The exercise asked at which number of layers the minimum direct gap of WO2 (P6_3/mmc) reached 1.66 eV, within 0.01 eV. Calculations with PBE in CP2K were used to answer it. Before these calculations, the crystal structures had been relaxed with rev-vdW-DF2. Calculations were limited to the settings 1, 2, 3 and 4 layers.

The first run, at 1 layer, gave 1.95 eV. With the first run at the end of the available range and its result too high, every remaining candidate lay on one side. We took 2 layers next and obtained 1.74 eV. The last step went the right way but not far enough, so the next run was made further on, at 4 layers. It gave 1.64 eV. Since the results at 2 layers and 4 layers bracketed the target, we tried 3 layers, which lies between them, and obtained 1.67 eV. With the result inside the tolerance around the target of 1.66 eV, the search finished after four runs.